**CsF (rock salt): share of F replaced by Cl needed for a given bulk modulus**

Goal: find the share of F replaced by Cl at which the bulk modulus of CsF (rock salt) reaches 20.14 GPa, within 0.60 GPa. Calculated with PBEsol in VASP 6.6.1. We can compute at 0, 25, 50, 75 and 100 % and at no other settings.

Initial setting 50 %. Got 17.43 GPa. Under the target. A second setting is needed, 100 %. Result is 14.89 GPa. Last step made it worse. Reversed to 25 %. Value: 20.09 GPa. This is within the tolerance of the target. The search ends.